The goal: among 10 crystals with the wurtzite structure, find a bulk modulus of 111.6 GPa. Within 9.0 GPa is fine. The bulk modulus comes from PET-MAD-S 1.6, run in UPET, candidate by candidate.

The table below shows the volume per atom for each candidate. We have these from earlier calculations.

| candidate | volume per atom (Å³) |
|---|---|
| GaSb | 28.9 |
| WN | 11.8 |
| WC | 12.5 |
| HgSe | 29.8 |
| SiGe | 21.4 |
| HgS | 26.2 |
| TaN | 12.9 |
| BeTe | 22.7 |
| HfS | 20.3 |
| HgTe | 35.6 |

We look at earlier results for crystals with the wurtzite structure. Those with a larger volume per atom mostly show a lower bulk modulus. So we choose with that in mind.

First candidate: GaSb. Result: 49.3 GPa.

Below target. Next is BeTe, whose volume per atom is smaller, at 22.7 Å³. We get 54.2 GPa.

That's below the target. We go for a smaller volume per atom: HfS, with 20.3 Å³. Result: 109.7 GPa.

That matches 111.6 GPa. This is the one. It took three runs.